Selection of a crystal by band gap among crystals that contain tellurium

To identify a crystal with a band gap of 1.93 eV (tolerance 0.08 eV) among 14 crystals that contain tellurium, candidates were calculated sequentially with PBEsol+D3(BJ) in GPAW 26.7.0. The crystal structures had been relaxed with PBE before these calculations.

Known values of the mean atomic mass for all candidates are given in the following table.

\begin{tabular}{lrr}
\hline
candidate & structure & mean atomic mass (u) \\
\hline
Zn2TeSe & P-4m2 & 84.3 \\
Hg2TeSe & P-4m2 & 151.9 \\
Cd3TeSeS & P3m1 & 96.0 \\
Cd4TeSeS2 & Pm & 90.0 \\
Bi2Te3 & Pnma & 160.2 \\
InSbTe2O2 & Cmmm & 87.3 \\
RbSrLaTeO6 & F-43m & 53.6 \\
Na4TeO5 & P-1 & 30.0 \\
ZnCdTe2 & R3m & 108.2 \\
Cd8TeSe3S4 & P3m1 & 87.0 \\
Cd3Pb3Te4Se2 & P3m1 & 135.6 \\
Ga2Ag2TeS3 & C2 & 72.4 \\
CdHgTeS & P3m1 & 118.2 \\
Mg4Te3S & P-4m2 & 64.0 \\
\hline
\end{tabular}

For crystals that contain tellurium, earlier results indicate that a higher mean atomic mass mostly goes with a smaller band gap. The next candidate is chosen on this basis.

1. First run: Cd3Pb3Te4Se2, with a band gap of 0.54 eV.
2. Since the value is below the target, Zn2TeSe is chosen next for its lower mean atomic mass of 84.3 u. It yields 0.76 eV.
3. The result falls short of the target. The next candidate has a lower mean atomic mass: Na4TeO5 (30.0 u), which gives 1.91 eV.

This is the required crystal. The search is complete after three runs.